Among 14 crystals of space group I-4m2 that contain oxygen, one with a minimum direct gap of 0.900 eV, to within 0.100 eV, is sought. Each candidate is calculated in turn with PBE in VASP. Before these calculations, all structures had been relaxed with PBEsol.

Known values of the mean atomic mass for all candidates are given below.

| candidate | mean atomic mass (u) |
|---|---|
| ZrHfTi2O8 | 41.12 |
| LiCr4BiO8 | 39.42 |
| LaNb2AgO7 | 49.51 |
| HfGeO4 | 52.52 |
| LiCr4AsO8 | 29.85 |
| LaNbSi2O8 | 34.66 |
| ZrHfSi2O8 | 37.82 |
| LaYV2O8 | 38.14 |
| Ti2CO2 | 27.95 |
| HfTiO4 | 48.39 |
| LiCr4SbO8 | 33.19 |
| Hf2SiSnO8 | 52.65 |
| LaTaSi2O8 | 42.00 |
| ZrHfO4 | 55.62 |

For crystals of space group I-4m2 that contain oxygen, earlier results link the mean atomic mass to the minimum direct gap: where the mean atomic mass is higher, the minimum direct gap is mostly larger. The choice of candidates follows this.

A first calculation for ZrHfSi2O8 yields 5.188 eV.

The target lies below this value, so Ti2CO2, at a lower mean atomic mass of 27.95 u, is calculated next: 0.913 eV.

The search ends with this crystal, which meets the target of 0.900 eV after two runs.